**Tuning the lattice parameter b of PtSi (Pnma) by share of Pt replaced by Cu**

I want to know at what share of Pt replaced by Cu the lattice parameter b of PtSi (Pnma) comes to 3.589 Å, within 0.001 Å, and I determine this from HSE06 calculations run in the unnamed code. Only the following settings can be run: 0, 6.25, 12.5 and 25 %.

A first calculation at 25 % yields 3.577 Å.
I began at one end of the available settings. The value was too low, so the only settings left to try were on one side, and I continued with 12.5 %. It gave 3.584 Å.
The straight line through the last two results meets the target at about 3.6 %. At 6.25 %, the closest setting, the result is 3.589 Å.
The result is within tolerance of the target, so no further runs are needed. Total: three runs.